Problem: find the biaxial strain in the (001) plane for which the mean nearest-neighbour distance of Al2Mo (P4/mmm) equals 2.693 Å within a tolerance of 0.002 Å. Calculations use PET-OMat-S in UPET. Consider only -1.5, -0.75, 0, +0.75 and +1.5 %, since runs at any other setting are not possible here.

At 0 %, the calculation yields 2.667 Å. With the value too low, the next setting is chosen on the side indicated by the fact that stretching a crystal usually moves its atoms apart. This is +1.5 %, and the result is 2.693 Å. The value is accepted. In total, two runs were made.